Biaxial strain in the (001) plane required for a target density in YNbO4 (P2_1/c)

For YNbO4 (P2_1/c), the biaxial strain in the (001) plane that gives a density of 5.04 g/cm³ within 0.01 g/cm³ is determined with r2SCAN, using VASP 6.6.1. Only the settings -1.2, 0, +1.2 and +2.4 % are available for runs.

A value of 5.19 g/cm³ results from the initial run at 0 %.

The value obtained so far is too high. Since stretching a crystal usually lowers its density, +2.4 % was run next, and 5.04 g/cm³ was obtained. The result is close enough to 5.04 g/cm³, so the search is ended. In total, two runs were made.